### A crystal with a set shear modulus, sought among crystals with the half-Heusler structure

Among 9 crystals with the half-Heusler structure, we seek one with a shear modulus of 62.35 GPa (within 3.00 GPa). Candidates are calculated singly, with PBEsol in GPAW 26.7.0, until one meets this. Earlier calculations give the formation energy for every candidate, as set out in the following table.

\begin{tabular}{lr}
\hline
candidate & formation energy (eV/atom) \\
\hline
VIrSi & -0.61 \\
AlCuRu & 0.25 \\
HfNiGe & -0.80 \\
HfCoSi & -0.61 \\
AlCuIr & 0.07 \\
VFeBi & 0.13 \\
ZrCoP & -1.07 \\
MgAgBi & -0.16 \\
VFeSb & -0.28 \\
\hline
\end{tabular}

The choice is guided by earlier results for crystals with the half-Heusler structure, in which those with a higher formation energy mostly have a lower shear modulus.

We start with ZrCoP. Its shear modulus is 91.14 GPa.

That is too high, so the next candidate is a crystal with a higher formation energy: VIrSi, whose formation energy is −0.61 eV/atom. It gives 81.77 GPa.

The result is above the target. We therefore move to a higher formation energy and take VFeSb (−0.28 eV/atom), which gives 66.76 GPa.

Assuming a straight line through the last two results gives an estimated formation energy of −0.18 eV/atom. Of the candidates still open, MgAgBi, with −0.16 eV/atom, is closest. It gives 18.52 GPa.

The search ends here without a match. Judging by the results so far and the rule that guided the search, the crystal sought should have a formation energy between −0.28 eV/atom and −0.16 eV/atom, yet none of the candidates still untried falls in that range. The closest result was that of VFeSb, at 66.76 GPa.